The question here is at which biaxial strain in the (0001) plane the volume per atom of CaCO3 (R-3c) reaches 12.18 Å³, within 0.01 Å³. I answered it with r2SCAN+D4 calculations in VASP. Only a fixed set of settings could be run, namely -0.8, 0, +0.8 and +1.6 %.

A first run at 0 % resulted in 12.24 Å³.

The last result was too high, and because stretching a crystal usually gives it more volume, the following run used −0.8 %. It returned 12.18 Å³. Since this value lies within the tolerance, no further runs were needed, and the search took two runs in total.